For HgCdTe2 (P3m1), the task is to tune the share of Te replaced by Se until the lattice parameter a is 4.3931 Å, within 0.0100 Å. Each setting is calculated with PBEsol in VASP 6.6.1. We can run the calculation at 0, 12.5, 50, 75 and 100 %, but not at settings between these values.

The search begins at 100 %, with a result of 4.3295 Å.

The first run already used the setting at the end of the range, and its value came out too low. Only settings on one side remain, so the next run used 75 %, which gave 4.3953 Å.

That meets the target of 4.3931 Å within the tolerance, which ends the search after two runs.